Which of 13 crystals that contain chlorine has a density of 3.921 g/cm³, within 0.200 g/cm³? The density is calculated with PBEsol in SIESTA, one candidate at a time. The table below gives the known mean atomic mass of every candidate.

```
candidate      structure  mean atomic mass (u)
Rb2TiCl6           Fm-3m                 47.94
Na3LiAgBr2Cl3       Imm2                 44.99
Bi4PClO4            C2/m                 96.63
Sc3C2Cl            P-3m1                 32.39
Cd2AsCl              R3m                 83.80
Cs2YAgCl6          Fm-3m                 67.53
Li4ICl3            Pm-3m                 32.63
Cu2ICl             P-4m2                 72.36
K2CdPbCl6         P4/mmm                 61.05
Y2Ni3SbCl            R3m                 73.01
K2GeSnCl6         P4/mmm                 48.22
Cd2BiCl              R3m                117.31
Na3ICl2             C2/c                 44.46
```

The choice of candidates is guided by a trend seen in earlier results for crystals that contain chlorine, in which a higher mean atomic mass is mostly accompanied by a higher density.

1. Calculated first, Cd2AsCl has a density of 4.845 g/cm³.
2. The last result lies above the target, which points to a crystal with a lower mean atomic mass. Cu2ICl, at 72.36 u, produces 5.277 g/cm³.
3. The result for Cu2ICl moved away from the target, against the rule of thumb, so the mean atomic mass is evidently not all that counts. The search continues. Since the value is too high, the next candidate should have a lower mean atomic mass. Rb2TiCl6, with 47.94 u, gives 3.109 g/cm³.
4. The target should lie near a mean atomic mass of 57.09 u, by a straight line through the last two results. K2CdPbCl6 has 61.05 u, the nearest value left. The calculation gives 3.261 g/cm³.
5. Too low, then. Moving to a higher mean atomic mass leads to Cs2YAgCl6 (67.53 u), for which the calculation returns 3.795 g/cm³.

This crystal fulfils the requirement, and no further candidates need to be examined.